## Control of density in PtWSe2S2 (C2/m) by pressure

For PtWSe2S2 (C2/m), the pressure is sought at which the density equals 8.45 g/cm³ to within 0.03 g/cm³. Each run uses r2SCAN+rVV10 in VASP. The available settings are limited to 0, 1, 2 and 3 GPa.

At 0 GPa, the first run yields 8.04 g/cm³.

So far the value is too low. The next setting, 1 GPa, is chosen on the side indicated by the fact that pressure raises the density, and it gives 8.26 g/cm³.

Drawing a straight line through the last two results gives about 1.9 GPa for the target. We use 2 GPa, the nearest available setting, and obtain 8.44 g/cm³.

The target value 8.45 g/cm³ is reached within the tolerance, which ends the search.